Here's the question. At what biaxial strain in the (001) plane does the mean nearest-neighbour distance of SiGe7 (P-43m) reach 2.4582 Å, within 0.0008 Å? We answer it with PBE calculations in GPAW 26.7.0. Runs are possible at -1.5, -1, -0.5 and 0 %. That's the full list.

The first run is at -1 %, and it gives 2.4527 Å. The last value was too low. We know stretching a crystal usually moves its atoms apart. That tells us the side to search. -0.5 % is next, and it gives 2.4580 Å. That is close enough to 2.4582 Å. The search is done after two runs.